## Locating the biaxial strain in its plane at which TiSn2S6 (single layer) attains a target electron affinity

This study identifies, by calculation, the biaxial strain in its plane required for the electron affinity of TiSn2S6 (single layer) to equal 5.75 eV within 0.01 eV. All runs use PBEsol as implemented in VASP 6.6.1. The search is restricted to the discrete settings -1.5, -0.75, 0, +0.75 and +1.5 %.

Starting at +1.5 %, we obtain 5.89 eV.

With the extreme setting yielding an excessive value in the first run, the remaining candidates all lie on a single side. The subsequent calculation at +0.75 % returns 5.86 eV.

The last two runs, joined by a straight line, indicate a setting of about -2.00 %. The nearest available choice is -1.5 %, returning 5.75 eV.

This value meets the target within the tolerance, and no further calculations are required.